# Search over the pressure for a target Fermi velocity of Al2CuIr (P4/mmm)

This search looked for the pressure that gave Al2CuIr (P4/mmm) a Fermi velocity of 7.019 ×10⁵ m/s, within 0.005 ×10⁵ m/s. The Fermi velocity was calculated with PBE, using CP2K. For this question, the available settings were 0, 2, 4 and 8 GPa, and each run used one of these values.

The search began at 0 GPa, with a result of 6.922 ×10⁵ m/s. The value from the first run was too low, and that run had been made at one end of the range of settings. This left only settings on one side, and of these 2 GPa was run next, giving 6.947 ×10⁵ m/s. A linear estimate based on the last two runs gave about 7.8 GPa. The run at the nearest available setting, 8 GPa, gave 7.021 ×10⁵ m/s. The result was within the tolerance, and the search ended here after three runs.